# Search over share of Ba replaced by Ca for a target mean nearest-neighbour distance in BaZrO3 (I4/mcm)

At which share of Ba replaced by Ca does the mean nearest-neighbour distance of BaZrO3 (I4/mcm) come to 2.245 Å, within 0.004 Å? Calculations with rigid-ion Morse in LAMMPS are used to answer this. Runs are possible at 25, 50, 75 and 100 % only, so the answer has to be one of these settings.

With the setting at 100 %, the first result is 2.164 Å. A value below the target came from the very first run, which used an extreme setting. Only the settings on the opposite side are left, and 50 % is tried next, giving 2.205 Å.

Further along in the same direction, the run at 25 % gives 2.242 Å. This is within the tolerance, and the search ends after three runs.